The question is which biaxial strain in the (0001) plane brings the mean nearest-neighbour distance of AlGaSbAs (R3m) to 2.5580 Å, within 0.0010 Å. Each run uses PBE in CP2K. Runs can be made at -0.8, 0, +0.8 and +1.6 % and at no other settings.

The first run, at 0 %, gives 2.5502 Å. The current value is too low. As stretching a crystal usually moves its atoms apart, the search steps to +1.6 % and obtains 2.5665 Å. A straight line through the last two runs reaches the target at about +0.77 %. The nearest available setting, +0.8 %, gives 2.5582 Å. This is within tolerance of the target, 2.5580 Å, and the search ends after three runs.